# Finding the strain along [010] under uniaxial stress that gives BaCSNCl (P2_1/m) a chosen minimum direct gap

For BaCSNCl (P2_1/m), the minimum direct gap depends on strain along [010] under uniaxial stress. Which value gives 4.261 eV, within 0.006 eV? PBE calculations in VASP decide. The choice of settings is fixed. Calculations can be done at -1.5, 0, +1.5 and +3 %, and at no other values.

We start at 0 %. The result is 4.222 eV. The result is too low. One run says nothing about direction. So +3 % is tried. The result is 4.298 eV. The linear estimate from the last two runs is +1.5 %. Nearest to that is +1.5 %, which gives 4.259 eV. It meets the tolerance. In total the search took three runs.